### Finding the strain along [100] under uniaxial stress that gives KLaSn2O6 (P4/mmm) a chosen minimum direct gap

We look for the strain along [100] under uniaxial stress at which the minimum direct gap of KLaSn2O6 (P4/mmm) reaches 1.37 eV within 0.01 eV, and answer this with vdW-DF-cx calculations in SIESTA 5.4.2. Calculations are possible at -2.4, -1.2, 0, +1.2 and +2.4 % and at no intermediate or further settings.

Our first run uses 0 % and returns 1.32 eV. The value is too low. With only one run we cannot tell the direction, so we try +1.2 % as well and obtain 1.24 eV. A linear estimate from the last two runs places the target near -0.8 %. We run at -1.2 %, the closest setting available, and obtain 1.36 eV. The result meets the target within the tolerance, and the search stops after three runs.